The task is to find which of 12 crystals of space group C2/m has a formation energy of -2.735 eV/atom, within 0.070 eV/atom. The formation energy is calculated for one candidate at a time, with r2SCAN in VASP 6.6.1. For reference, the table lists the mean nearest-neighbour distance of each candidate, taken from earlier calculations.

| candidate | mean nearest-neighbour distance (Å) |
|---|---|
| Pt2WSnS8 | 2.4209 |
| Cu3AuSn4 | 2.6064 |
| Ti3Al2N5 | 2.0418 |
| Hf2TiWC4 | 2.2127 |
| NiRuMo | 2.5688 |
| Ta2Mo3 | 2.7134 |
| Mg2Si2GeO8 | 1.7091 |
| Hf4Ti4C5 | 2.1731 |
| TiTaSi4 | 2.4924 |
| Pb3TeSe2 | 3.1042 |
| SnPb3Te4 | 3.2228 |
| Sc5Al2As7 | 2.6562 |

Earlier results for crystals of space group C2/m show that those with a larger mean nearest-neighbour distance mostly have a higher formation energy, and we use this to guide the choice of the next candidate. Beginning with NiRuMo, we find a formation energy of 0.113 eV/atom. The result is too high, so we pick Mg2Si2GeO8, which has a smaller mean nearest-neighbour distance of 1.7091 Å. Its calculation gives -2.712 eV/atom. This crystal satisfies the target of -2.735 eV/atom, which ends the search.